Search over strain along [001] under uniaxial stress for a target minimum direct gap in BaSnO3 (Imma)

The following runs, performed with HSE06@PBE in GPAW, seek the strain along [001] under uniaxial stress that brings the minimum direct gap of BaSnO3 (Imma) to 2.402 eV, with a tolerance of 0.010 eV. The structural parameters on which these values rest were obtained in an earlier relaxation with PBEsol. Calculations are available only at the following settings: -1.6, -0.8, 0, +0.8 and +1.6 %.

The search begins at +0.8 %, where the result is 2.469 eV. The value is too high, and one run alone does not indicate how the setting should change. A second calculation at +1.6 % yields 2.405 eV. The deviation from the target is within the tolerance, and the search stops here.